The task is to find the biaxial strain in the (100) plane at which Li2CoRhO4 (C2/m) has a mean nearest-neighbour distance of 1.997 Å, within 0.001 Å. I use PET-OMat-S calculations in UPET 0.3.1 for it. I can run the calculations at -1.5, -1, -0.5 and 0 % and at no other settings.

The first result, at 0 %, is 2.005 Å. The value so far is too high. Since stretching a crystal usually moves its atoms apart, I move to −1 %, which gives 1.997 Å. That is within the tolerance, and the search stops here.